YAlInN3 (Imm2): finding the pressure that gives a target minimum direct gap

The aim was a minimum direct gap of 2.57 eV for YAlInN3 (Imm2), within 0.03 eV, by varying the pressure. Calculations used HSE06@PBE in GPAW. We took the structures from earlier relaxations with r2SCAN. Only 0, 4, 8 and 16 GPa are available as settings for the runs.

We started at 0 GPa. This gives 2.42 eV.

The result of the first run was too low. That run used a setting at the end of the range, so only one side was left to search. With 8 GPa, the value was 2.70 eV.

The linear estimate is 4.3 GPa. The nearest setting we can use is 4 GPa. It gives 2.57 eV.

The result is close enough to 2.57 eV, so no further runs were needed.